At what biaxial strain in the (001) plane does the minimum direct gap of GeSnO4 (Cmmm) reach 2.50 eV, within 0.01 eV? Calculations with HSE03 in VASP 6.6.1 answer this. Before these calculations, the crystal structures had been relaxed with another method, PBEsol. We may pick from 0, +1, +2 and +3 %. No other setting can be run.

First try: 0 %. This gives 2.61 eV. Because the first run sat at the end of the range and came out too high, only one side can be searched. +1 % is tried next. It yields 2.50 eV. The search ends at +1 %. Its value of 2.50 eV lies within the tolerance. Total: two runs.